### Adjusting biaxial strain in the (0001) plane to reach a set mean nearest-neighbour distance in Co11Pd3 (P3m1)

This search looked for the biaxial strain in the (0001) plane that brought the mean nearest-neighbour distance of Co11Pd3 (P3m1) to 2.4668 Å, with a tolerance of 0.0010 Å, using MACE-MPA-0 in MACE. Runs were possible only at the following settings: -2.4, -1.2, 0, +1.2 and +2.4 %.

Starting at -2.4 %, the calculated value was 2.4584 Å.

Because stretching a crystal usually moves its atoms apart, a result that was too low indicated which side to search next. The workflow ran 0 % and obtained 2.4738 Å.

A linear estimate from the last two runs put the target at about -1.1 %, so the next run was made at the nearest available setting, -1.2 %. It gave 2.4663 Å.

The result lay close enough to the target of 2.4668 Å, so the search stopped here.